**Finding the pressure that gives Al4As3N (Amm2) a chosen mean nearest-neighbour distance**

The aim is a mean nearest-neighbour distance of 2.160 Å for Al4As3N (Amm2), within 0.002 Å, and the setting to vary is the pressure. Each run is a PET-MAD-S 1.6 calculation in UPET. For this question I work with the settings 0, 2, 4, 6 and 8 GPa only, because those are the ones at which a run can be done.

Starting at 0 GPa, I find 2.188 Å.

So far the result is too high, and I know that pressure usually brings the atoms closer together. That points me to 4 GPa. It gives 2.161 Å.

This is close enough to the target of 2.160 Å, and the search ends after two runs.